**Tuning of LiNbO3 (R-3c) toward a target change in volume per atom by means of the pressure**

The pressure at which the change in volume per atom of LiNbO3 (R-3c) reaches −1.89 %, within 0.10 %, is determined from calculations with PBEsol in VASP. The set of settings for which runs are possible is limited to 1.5, 3, 4.5 and 6 GPa.

At 4.5 GPa, a value of −2.70 % is obtained.

A second run is required because the first value lies below the target and a single point does not indicate the direction. At 3 GPa, −1.85 % is obtained.

This result meets the target within the tolerance. The search was accordingly concluded, two runs having been made in all.